### Finding a target elastic constant C13 in crystals of space group P3m1 that contain nitrogen

Among 10 crystals of space group P3m1 that contain nitrogen, we look for an elastic constant C13 of 85.97 GPa within 5.00 GPa. Candidates are run one after another, with MACE-MPA-0 in MACE 0.3.16.

The table lists the formation energy of each candidate from earlier calculations.

```
candidate,formation energy (eV/atom)
Al6As3P2N,-0.52
Ti5NbC3N3,-1.27
HfWN,-0.73
GaIn2SbN4,0.13
Ta2V2CN3,-0.89
ScInB4N6,-0.48
AlIn3N4,-0.26
Ga2InAsN2,-0.09
GaBAsN,-0.20
Ta4NbVC2N4,-0.75
```

Earlier results for crystals of space group P3m1 that contain nitrogen show that a higher formation energy mostly goes with a lower elastic constant C13. This guides the choice. We start with HfWN, which gives 171.38 GPa. This is too high, so we pick a crystal with a higher formation energy: Ga2InAsN2, at -0.09 eV/atom. It gives 58.22 GPa. A straight line through the last two results puts the target at a formation energy of about -0.25 eV/atom. Of the remaining crystals, AlIn3N4 comes nearest (-0.26 eV/atom). It gives 84.29 GPa. That is the crystal we were after. The search ends.